How the share of Se replaced by Te must be set to reach the wanted lattice parameter a in SnPbSeS (R3m)

Which share of Se replaced by Te gives SnPbSeS (R3m) a lattice parameter a of 7.245 Å, within 0.010 Å? Runs with PBEsol in the unnamed code settle this. The runs are restricted to 0, 33.3, 66.7 and 100 %, and no other settings are available.

Run 1 at 66.7 %: 7.405 Å. The value is above the target. With a single run the direction is unknown, so we try 33.3 %, which gives 7.321 Å. Linearly, the target would lie at about 3 %. The closest setting available is 0 %. It gives 7.248 Å. That lies within the tolerance, and the search is complete after three runs.